**Control of the volume per atom of Ni5Ge3 (C2/c) by the strain along [001] under uniaxial stress**

To find where the volume per atom of Ni5Ge3 (C2/c) equals 12.00 Å³ within 0.01 Å³, we vary the strain along [001] under uniaxial stress and calculate each setting with PBEsol in VASP 6.6.1. We compute this quantity only at -2, -1, 0, +1 and +2 %.

At -2 %, the calculation yields 11.91 Å³. Because stretching a crystal usually gives it more volume and the present value is too low, we choose -1 % as the next setting. It gives 11.95 Å³. Drawing a straight line through the two latest results places the target at about +0.3 %. At the nearest setting, 0 %, we find 11.99 Å³. This run satisfies the tolerance and completes the search.